Using BLYP in VASP 6.6.1, we searched among 8 films that contain aluminium for one whose ionisation energy is 4.484 eV, allowing a deviation of 0.050 eV, and calculated the candidates one by one. Structural relaxation had already been carried out with PBEsol before these values were calculated. The band gap of each candidate is known from earlier calculations and is listed in the table below.

```
candidate          crystal structure                    film  band gap (eV)
YAlN2(11-20)                    R-3m                   9.6 Å           1.52
GaAlN2(110)                   P4/mmm                  10.3 Å           0.63
AlAuTe2(11-20)                  P3m1                   8.8 Å           1.14
AlAs(110)                          –  8 Å, As at the surface           1.27
AlP(10-10)                  wurtzite                  10.0 Å           1.96
Al2GaIn2P5(11-20)                R3m                   8.0 Å           1.45
Al2GaN3(010)                    Imm2                  14.1 Å           2.34
Al2AsP(110)                        –   8 Å, P at the surface           1.37
```

Since earlier work on films that contain aluminium found that a larger band gap usually accompanies a higher ionisation energy, the candidates were chosen with this in mind.

The search opened with Al2AsP(110), which gave 5.313 eV.

That was higher than wanted, so the search continued with GaAlN2(110), which has a smaller band gap at 0.63 eV. Its result was 4.048 eV.

That was lower than wanted, so the search continued with AlAuTe2(11-20), which has a larger band gap at 1.14 eV. Its result was 4.962 eV.

After three runs, the search closes without finding the crystal it was looking for. The rule behind the search, applied to the results so far, calls for a band gap between 0.63 eV and 1.14 eV, but no candidate that remains untried lies within those bounds. Of the crystals computed, GaAlN2(110) came closest, with 4.048 eV.